**Search over biaxial strain in the (001) plane for a target density of Li9BiSb2 (Immm)**

For Li9BiSb2 (Immm), the question is which biaxial strain in the (001) plane gives a density of 4.06 g/cm³ within 0.01 g/cm³. Each run is a PBEsol calculation in SIESTA. The answer is limited to the computed settings, which are -1.5, -0.75, 0, +0.75 and +1.5 %.

The first run, at 0 %, gives 4.01 g/cm³.

So far the value is too low. It is known that stretching a crystal usually lowers its density. Accordingly -0.75 % is tried next and yields 4.07 g/cm³.

This is within the tolerance of the target, and the search ends after two runs.

Interpolation between the runs puts the exact value of 4.06 g/cm³ at about -0.625 %.